The question was at which strain along [001] under uniaxial stress the volume per atom of CaB6 (Pm-3m) would reach 9.81 Å³, within 0.01 Å³, and we answered it with AM05 calculations in Quantum ESPRESSO. Only the settings -2.25, -1.5, -0.75 and 0 % are admissible for the calculations.

Our first try was at -1.5 %, which came out at 9.87 Å³. Since stretching a crystal usually gives it more volume, and our value was too high, we went to -2.25 % next. It came out at 9.80 Å³. That landed within the tolerance, which ended the search. Between the runs, an interpolation put exactly 9.81 Å³ at roughly -2.143 %.